The question here is which strain along [0001] under uniaxial stress brings the mean nearest-neighbour distance of SiO2 (P6_3/mmc) to 1.6144 Å, with a tolerance of 0.0005 Å. The runs were done with Vashishta in LAMMPS. We can run the calculations at -0.8, 0, +0.8 and +1.6 %, and at no other settings.

The first run, at +0.8 %, gives 1.6134 Å.

The value so far is too low. Since stretching a crystal usually moves its atoms apart, the next run uses +1.6 %, which gives 1.6157 Å.

Between +0.8 % and +1.6 % the result crosses the target of 1.6144 Å, yet neither setting is close enough. The best we can offer is +0.8 %, which gives 1.6134 Å. Interpolating linearly between the two gives an estimate of about +1.15 %.